Using LDA in CP2K 2026.2, candidates among 13 crystals of space group R3m that contain phosphorus are calculated one by one until one has a minimum direct gap within 0.070 eV of 1.114 eV. The crystal structures were relaxed beforehand with another method, PBE.

Each candidate's mean atomic mass is listed here:

| candidate | mean atomic mass (u) |
|---|---|
| Ga5As2P3 | 59 |
| Al2GaIn4P7 | 57 |
| Al5AsP4 | 33 |
| Al2Ga2AsP3 | 45 |
| Al7As5P2 | 45 |
| Al2AsP | 40 |
| Al3InP4 | 40 |
| Al5SbAs3P | 51 |
| Al2SbP | 52 |
| Al2In3As2P3 | 64 |
| Ga3InP4 | 56 |
| Ga5As3P2 | 64 |
| Ga5In2P7 | 57 |

Earlier results for crystals of space group R3m that contain phosphorus show that those with a higher mean atomic mass mostly have a smaller minimum direct gap. This guides the choice of the next candidate.

1. Starting with Al2SbP, the result is 0.205 eV.
2. That is too low, so a crystal with a lower mean atomic mass comes next: Al3InP4, with a mean atomic mass of 40 u. It gives 1.673 eV.
3. The result lies above the target, so Al2Ga2AsP3, whose mean atomic mass is higher at 45 u, is tried. It gives 1.115 eV.

Here the crystal meets the target of 1.114 eV, and no further candidates need checking.